Runs with PBE in VASP 6.6.1 are used to determine the biaxial strain in the (010) plane at which Au4GePbP4 (Amm2) has a volume per atom of 21.132 Å³, within 0.030 Å³. Calculations are available only at 0, +0.75, +1.5 and +2.25 %.

The initial calculation, at 0 %, returns 20.924 Å³. At this stage the result is too low. It is known that stretching a crystal usually gives it more volume, so the search moved to +1.5 %, which gave 21.343 Å³.

A linear estimate from the last two runs puts the target at roughly +0.74 %. The closest setting available is +0.75 %, and it gives 21.131 Å³. This lies within the tolerance, so the search ends here.